The aim is to identify the biaxial strain in the (001) plane for which the mean nearest-neighbour distance of BaGa2As2 (P2_1/c) equals 2.7047 Å to within 0.0010 Å. This is addressed by calculations with UPET at the PET-OMat-S level. Only the settings -1.2, 0, +1.2 and +2.4 % could be sampled in the runs.

A first run at 0 % gives 2.6889 Å.

The last value was found to be too low. This points to the side of +1.2 %, because stretching a crystal usually moves its atoms apart, and a value of 2.6995 Å was obtained with that setting.

The previous step went in the right direction but not far enough. The next calculation is therefore performed further on, at +2.4 %, and gives 2.7047 Å.

This result meets the target within the tolerance. The search was accordingly concluded, three runs having been made in all.

For reference, the full sequence of runs is provided in the table that follows.

```
strain (%)	mean nearest-neighbour distance (Å)
0	2.6889
1.2	2.6995
2.4	2.7047
```